Among 10 crystals of space group I-4, a crystal with a density of 6.5 g/cm³, within 0.2 g/cm³, was sought. Candidates were calculated one after another with PBE in Quantum ESPRESSO.

The known values of mean atomic mass for the candidates were:

| candidate | mean atomic mass (u) |
|---|---|
| SiGeO4 | 27.45 |
| SrCaZrTiO6 | 36.28 |
| VBi2AsO8 | 55.98 |
| LiSiBO4 | 15.69 |
| TaReSb2O8 | 61.56 |
| Si5GeC4 | 26.11 |
| VPO4 | 24.32 |
| VBi2PO8 | 52.32 |
| VBi2SbO8 | 59.89 |
| ZnGa2Se4 | 74.39 |

Earlier results for crystals of space group I-4 had shown that those with a higher mean atomic mass mostly had a higher density. This guided the choice of candidates.

The search started with VBi2AsO8, for which the result was 7.1 g/cm³. Since the value was above the target, the search moved to a lower mean atomic mass with SrCaZrTiO6, at 36.28 u, which gave 4.7 g/cm³. The linear estimate from the last two results pointed to a mean atomic mass of about 51.05 u, and VBi2PO8, whose mean atomic mass was 52.32 u, came closest of the remaining crystals. It gave 6.9 g/cm³. The search ended without a match. From the results so far and the rule that guided the search, the wanted crystal was expected to have a mean atomic mass between 36.28 u and 52.32 u, but none of the untried candidates fell in that range. The closest result was that of VBi2PO8, at 6.9 g/cm³.